**Selecting from films that contain bismuth by band gap**

The aim is to find, among 8 films that contain bismuth, one with a band gap of 1.369 eV (tolerance 0.050 eV). Each candidate is calculated in turn with PBEsol in the unnamed plane-wave code. The table lists the mean nearest-neighbour distance of each candidate, taken from earlier calculations.

\begin{tabular}{lrrr}
\hline
candidate & crystal structure & film & mean nearest-neighbour distance (Å) \\
\hline
InBiO3(11-20) & R3c & 8.8 Å & 2.1251 \\
BiVO4(100) & P4/nbm & 8.4 Å & 1.8281 \\
Pt2Bi3Sb(0001) & R-3 & 4.0 Å & 2.8224 \\
Ca4Bi2O(100) & I4/mmm & 9.4 Å & 2.6692 \\
GaBi(110) & zinc blende & 13.4 Å & 2.7322 \\
ThBi2(100) & P4/nmm & 9.0 Å & 3.1783 \\
SrAgBiSe3(010) & P2\_1/m & 8.4 Å & 2.7096 \\
Ni4BiAs3(100) & Imm2 & 7.3 Å & 2.3363 \\
\hline
\end{tabular}

Earlier results show that, for films that contain bismuth, the band gap is mostly smaller when the mean nearest-neighbour distance is larger. This guides which candidate comes next.

1. First up is GaBi(110): 0.000 eV.
2. Below the target, hence BiVO4(100) next, whose mean nearest-neighbour distance of 1.8281 Å is smaller. Result: 1.364 eV.

At 1.364 eV, BiVO4(100) satisfies the target of 1.369 eV after two runs.